Here 10 crystals that contain sulfur are checked one at a time for a minimum direct gap of 1.324 eV, to within 0.030 eV, using PBE in CP2K 2026.2. Relaxation of the structures was done separately, with rVV10.

The candidates and their known mean atomic mass are as follows.

```json
[
  {"candidate": "CrMoS4 (P-6m2)", "mean atomic mass (u)": 46.03},
  {"candidate": "SnS2 (CdI2 type)", "mean atomic mass (u)": 60.94},
  {"candidate": "GeS (Pnma)", "mean atomic mass (u)": 52.34},
  {"candidate": "Pt3SnSe4S4 (P2/m)", "mean atomic mass (u)": 95.67},
  {"candidate": "WMoSe3S (P3m1)", "mean atomic mass (u)": 91.46},
  {"candidate": "Mo2TeS3 (P3m1)", "mean atomic mass (u)": 69.28},
  {"candidate": "LuSBr (Pmmn)", "mean atomic mass (u)": 95.64},
  {"candidate": "Pt4SeS3O4 (P3m1)", "mean atomic mass (u)": 84.96},
  {"candidate": "WMoTe3S (P3m1)", "mean atomic mass (u)": 115.77},
  {"candidate": "Ge4PbTe4S (R3m)", "mean atomic mass (u)": 104.02}
]
```

In earlier results for crystals that contain sulfur, the minimum direct gap was mostly smaller where the mean atomic mass was higher. This helps decide which candidate to try.

Candidate one is WMoTe3S, which gives 0.397 eV.

The last result sits below the target. Next comes WMoSe3S, with its lower mean atomic mass of 91.46 u, and it gives 0.791 eV.

Drawing a straight line through the last two results, the target should lie near a mean atomic mass of 58.57 u. The closest remaining candidate is SnS2 (60.94 u), which gave 1.232 eV.

The linear estimate is a mean atomic mass of about 54.57 u. GeS, whose mean atomic mass is 52.34 u, comes nearest and gives 1.343 eV.

This is the crystal we were looking for, so the search stops here.